# Strain along [1-100] under uniaxial stress as a route to a target volume per atom in Si3N4 (P31c)

Calculations with r2SCAN in the unnamed code serve to find the strain along [1-100] under uniaxial stress that brings the volume per atom of Si3N4 (P31c) to 10.289 Å³, to within 0.008 Å³. Calculations are available only at -3, -2, -1 and 0 %, so the answer must be chosen from these settings.

A first calculation at -1 % yields 10.391 Å³.

The value so far is too high. Since stretching a crystal usually gives it more volume, the next run uses -3 %, which gives 10.285 Å³. With this result inside the tolerance, the search stops.